At what biaxial strain in the (100) plane does the minimum direct gap of Ta2O5 (Cmmm) come to 3.087 eV, within a tolerance of 0.010 eV? Calculations with r2SCAN in the unnamed plane-wave code are used to find out. For this question the available runs cover 0, +1.2, +2.4 and +3.6 % only.

The search begins at 0 %, where the result is 3.322 eV. Too high at the extreme setting, so the next run moves inward. At +1.2 % the result is 3.249 eV.

Taking a straight line through the previous two runs, the target falls at about +3.9 %, and the closest setting that can be used, +3.6 %, produces 3.083 eV. This result lies within the tolerance, and the search ends.